## Matching a wanted lattice parameter a within crystals with the fluorite structure

Which of 11 crystals with the fluorite structure has a lattice parameter a of 6.86 Å, within 0.07 Å? The lattice parameter a is calculated with LDA in VASP, one candidate at a time.

The candidates, with their known mean atomic mass:

```
candidate,mean atomic mass (u)
ZrO2,41.07
CuSn2,100.32
PtW2,187.59
MgF2,20.77
PdSn2,114.61
VO2,27.65
AgSn2,115.10
HgSn2,146.00
SrF2,41.87
BaH2,46.45
CaF2,26.02
```

Among crystals with the fluorite structure, those with a higher mean atomic mass have mostly had a larger lattice parameter a in earlier results, and the choice of candidates follows this.

1. The search starts with BaH2, whose lattice parameter a comes out as 6.18 Å.
2. Too low, hence a higher mean atomic mass. CuSn2, at 100.32 u, gives 6.34 Å.
3. This is too low, so a crystal with a higher mean atomic mass comes next: AgSn2, with 115.10 u. It gives 6.62 Å.
4. To bring the value up, HgSn2 with a higher mean atomic mass (146.00 u) is calculated next: 6.90 Å.

This crystal meets the target 6.86 Å within the tolerance and ends the search after four runs.